There are 10 candidates, all of them crystals that contain aluminium. We want one with an electron mean free path at 300 K of 16 nm, accurate to 1 nm. The calculations use r2SCAN, run in the unnamed plane-wave code.

Earlier calculations provide one number per candidate, the Drude plasma energy. The table shows them.

```
candidate          Drude plasma energy (eV)
Al2Cu (I4/mcm)                          8.6
TiAl2Ni (P4/mmm)                        4.3
AlCu5 (P-62m)                           8.0
TaAl2Rh (P4/mmm)                        5.4
TiTaAl2 (I4/mmm)                        5.0
TiAlMo2 (P4/mmm)                        4.5
AlAg2 (Cmcm)                            7.5
Al2NiPt (Heusler)                       7.4
Ti3AlB (Pm-3m)                          3.4
AlGaNi2 (P4/mmm)                        7.3
```

Earlier results for crystals that contain aluminium show a trend. Those with a higher Drude plasma energy mostly have a longer electron mean free path at 300 K. We use this to guide the choice. The first candidate is AlCu5. Its electron mean free path at 300 K comes out as 24 nm. Too high. Next comes TaAl2Rh, with a lower Drude plasma energy of 5.4 eV. It yields 7 nm. A linear estimate from the last two results suggests a Drude plasma energy of about 6.8 eV. Among those left, AlGaNi2 is nearest, at 7.3 eV. Its result is 14 nm. We draw a straight line through the last two results. It reaches the target near a Drude plasma energy of 7.8 eV. The closest candidate left is AlAg2 (7.5 eV), which gives 16 nm. This is within the tolerance. So this crystal is the one we were looking for.